Using MACE-MPA-0 in MACE, we calculate the bulk modulus of 9 crystals that contain gallium one by one until one reaches 59.1 GPa within 4.0 GPa.

The formation energy of each candidate is known from earlier calculations:

```
candidate    structure  formation energy (eV/atom)
ScAlGa2N4         Cmmm                       −0.78
MgScGaO4          Imma                       −2.83
AlGa7Sb3As5         Cm                       −0.27
AlGaIn2O4        P-3m1                       −1.86
Al3GaSb2As2       Amm2                       −0.28
Ba2GaSbO6       P4/mmm                       −2.28
Ga4BiSb3          Pmm2                       −0.12
GaBAsN            P3m1                       −0.20
AlGa3PN3          P3m1                       −0.55
```

In earlier results for crystals that contain gallium, the bulk modulus is mostly lower where the formation energy is higher. This is used to pick candidates. Run 1, Ga4BiSb3: 47.9 GPa. The value falls short, so we choose a lower formation energy. Al3GaSb2As2, with −0.28 eV/atom, gives 58.2 GPa. This is the crystal that was looked for, and the search ends.